## The effective hole mass across crystals that contain tellurium and the crystal closest to a target

Target: an effective hole mass of 1.58 mₑ, with a tolerance of 0.04 mₑ, from a pool of 10 crystals that contain tellurium. We calculate candidates one by one with LDA in VASP 6.6.1.

For each candidate, the band gap is already known from earlier calculations, as listed here.

| candidate | structure | band gap (eV) |
|---|---|---|
| Al2TeSe | R3m | 0.8 |
| Mg3Zn5Te6Se2 | R3m | 0.8 |
| CeTeO | half-Heusler | 0.8 |
| SiTe2O6 | P2_1/c | 3.4 |
| ZnCd3TeSe2S | Cm | 0.5 |
| Mg2Zn3Te4Se | Imm2 | 1.4 |
| Li2Zn3Te4 | P-43m | 1.4 |
| MgPbTeSe | P3m1 | 0.8 |
| Zn5CdHg2Te8 | Pm | 0.5 |
| Be4CdTe5 | I-4m2 | 1.6 |

For crystals that contain tellurium, earlier results point to a pattern: when the band gap is larger, the effective hole mass is mostly larger as well. We choose candidates with that in mind.

The first candidate is Mg2Zn3Te4Se, and its effective hole mass comes out as 0.28 mₑ. The result falls short, so we pick SiTe2O6, whose band gap is larger at 3.4 eV. We get 1.57 mₑ. So this crystal is the one we were looking for.